# Setting the mean nearest-neighbour distance of CsF (rock salt) by way of the biaxial strain in the (001) plane

The question is at what biaxial strain in the (001) plane the mean nearest-neighbour distance of CsF (rock salt) equals 2.925 Å, give or take 0.003 Å. Each run is a PBEsol calculation in Quantum ESPRESSO 7.5. Keep in mind that runs are restricted to 0, +1.5, +3 and +4.5 %.

The search begins at 0 %, with a result of 2.972 Å. We started at the end of the range, and the result came out too high. That leaves settings on one side only. Next is +1.5 %, which gives 2.947 Å. The last two runs, joined by a straight line, point to about +2.8 %. So the next run is at +3 %, the nearest setting available, and it gives 2.925 Å. That matches 2.925 Å within the tolerance, so no more runs are needed.

All runs described above, in the order they were made:

```
strain (%)  mean nearest-neighbour distance (Å)
0                                         2.972
1.5                                       2.947
3                                         2.925
```